## A target density among crystals of space group P3m1

Which of 12 crystals of space group P3m1 has a density of 5.299 g/cm³, within 0.100 g/cm³? The density is calculated with PBE+D3 in CP2K, one candidate at a time.

Known mean atomic mass of the candidates:

```
candidate,mean atomic mass (u)
GaInSb2,107.0
MgZn5S6,45.3
AlGaBi2,128.7
AlInAsP,61.9
AlInBiP,95.4
AlInSbP,73.6
HgCdSe2,117.7
SiPbP2,74.3
InAlSb2,96.3
GaInAs2,83.6
Ga2SbAs,84.0
Ag2PbAsI,125.0
```

Earlier results for crystals of space group P3m1 suggest that a higher mean atomic mass usually comes with a higher density. The search uses this.

The first candidate is AlInAsP, with a density of 4.194 g/cm³. Since the value is too low, Ga2SbAs is tried next for its higher mean atomic mass of 84.0 u. It gives 5.252 g/cm³. The result lies within the tolerance, so this is the crystal being sought.